**Screening films with (010) faces for a specified surface energy**

Which of 10 films with (010) faces has a surface energy of 2.11 J/m², within 0.08 J/m²? We calculate the surface energy with PBE in VASP, one candidate at a time. The following table gives, for every candidate, the mean nearest-neighbour distance known from earlier calculations.

```
candidate        crystal structure    film  mean nearest-neighbour distance (Å)
Mg2CdHgTe4(010)                 Cm   4.7 Å                                2.763
YTaO4(010)                    C2/c  11.1 Å                                1.949
WMoSi4(010)                   Cmmm  15.7 Å                                2.575
Zr3TiN2(010)                  Amm2  11.5 Å                                2.178
InSbTe3(010)                    Cc  16.3 Å                                2.835
ScNbSi4(010)                  Amm2   5.5 Å                                2.538
Rb2Pd3Se4(010)                Fddd   8.5 Å                                2.684
TiGeO4(010)                   Cmmm  13.0 Å                                1.881
Sn2Sb2Se5(010)                  Cm   8.9 Å                                2.748
Hf4CN(010)                    Cmmm   7.6 Å                                2.230
```

The choice of the next candidate follows a trend seen in earlier results for films with (010) faces: a larger mean nearest-neighbour distance mostly comes with a lower surface energy.

We begin with Rb2Pd3Se4(010), which gives 0.65 J/m².

We are below the target and move to Zr3TiN2(010), whose mean nearest-neighbour distance of 2.178 Å is smaller. This gives 2.14 J/m².

Here the result agrees with the target of 2.11 J/m², which identifies this crystal as the one sought.